This entry records a search among 11 crystals of space group P-6m2 for one with a maximum zone-centre phonon frequency without LO shift of 1036.56 cm⁻¹, within 30.00 cm⁻¹. Candidates are calculated one after another with PBE, using VASP.

The candidates and their volume per atom, taken from earlier calculations, are shown below.

```
candidate  volume per atom (Å³)
Ta2CN                      11.3
OsBC                        9.4
ZrTaSe2                    21.8
Sc2ZrS2N2                  17.1
Al2GaInO6                  11.2
BeAl2P2S                   18.9
WN2                         9.7
Al2NiCu                    13.2
ZrWGe2                     18.8
Sc2InCuO4                  13.9
Cd2BiCl                    33.5
```

Earlier results for crystals of space group P-6m2 show that those with a larger volume per atom mostly have a lower maximum zone-centre phonon frequency without LO shift, which guides the choice of candidate.

First, ZrTaSe2 is calculated: 280.91 cm⁻¹. As the result is too low, the search moves to a smaller volume per atom, choosing OsBC (9.4 Å³). This gives 1189.35 cm⁻¹. A straight line through the last two results puts the target at a volume per atom of about 11.5 Å³. Of the candidates left, Ta2CN comes nearest (11.3 Å³), and it gives 667.95 cm⁻¹. On a linear estimate, the target corresponds to a volume per atom near 10.0 Å³. Among the remaining crystals WN2 is closest, at 9.7 Å³, and its result is 1056.99 cm⁻¹. This crystal is therefore the one that was looked for, and no further candidates need checking.